Question: at which strain along [010] under uniaxial stress does the density of TiWO4 (Cmmm) come to 7.504 g/cm³, within 0.008 g/cm³? I answer it with PBEsol calculations in VASP. My choice is limited to 0, +1, +2 and +3 %.

I start at 0 %. It gives 7.602 g/cm³.

Current result: too high. Because stretching a crystal usually lowers its density, the next setting is +1 %. It gives 7.554 g/cm³.

A linear estimate gives about +2.0 %. I take +2 %, the nearest setting, and get 7.505 g/cm³.

That meets the target of 7.504 g/cm³, and I end the search.